I sought the biaxial strain in the (010) plane at which the density of YSc6N7 (C2/m) comes to 4.79 g/cm³ with a tolerance of 0.01 g/cm³, running PBEsol calculations in VASP at several settings. Calculations are available only at the following settings: -2, -1, 0, +1 and +2 %.

The first run, at 0 %, gives 4.65 g/cm³. The search has so far produced a value that is too low. As stretching a crystal usually lowers its density, the setting to try next is −2 %. Its result is 4.79 g/cm³. This lies within the tolerance of the target, so I end the search here, after two runs.